Among 10 crystals of two elements, we look for a band gap of 9.6 eV. Anything within 0.3 eV will do. The band gap comes from HISS calculations in the unnamed plane-wave code, done for one candidate after another. All structures had already been relaxed with r2SCAN+rVV10. The calculations here used those structures. We already know the mean atomic mass for every candidate. Here it is:

\begin{tabular}{lrr}
\hline
candidate & structure & mean atomic mass (u) \\
\hline
NiO2 & CdI2 type & 30.2 \\
Te2C & Pa-3 & 89.1 \\
CO2 & rutile & 14.7 \\
CS2 & rutile & 25.4 \\
NiO & rock salt & 37.3 \\
PbSe & P4/nmm & 143.1 \\
VTe2 & Pa-3 & 102.0 \\
SnO & Pmn2\_1 & 67.4 \\
MoO3 & P2\_1/m & 36.0 \\
CO2 & P4\_2/mnm & 14.7 \\
\hline
\end{tabular}

Here a rule from crystals of two elements helps. As the mean atomic mass goes up, the band gap mostly goes down in these crystals. We choose accordingly.

1. We begin with CS2. Its calculated band gap is 4.1 eV.
2. With the result below the target, the search moved to CO2 (rutile), whose mean atomic mass is lower at 14.7 u, and obtained 9.5 eV.

We have found the crystal we were looking for. The search is over.